The ionisation energy of Cs4PBr (R-3m) is to be brought to 0.926 eV, within 0.004 eV, by adjusting the thickness of a film with (11-20) faces. Each run is a PBE calculation in SIESTA. The available runs are limited to the settings 6.2, 9.4, 12.5 and 15.6 Å.

At 6.2 Å, the starting point, the result is 0.780 eV.
The search began at the end of the range. That first value was too low. So the remaining settings all lie on one side. Next comes 12.5 Å, which gives 0.914 eV.
The change was in the right direction but too small, and 15.6 Å, further along, is tried next, giving 0.925 eV.
This falls within the tolerance of the target, so the search ends.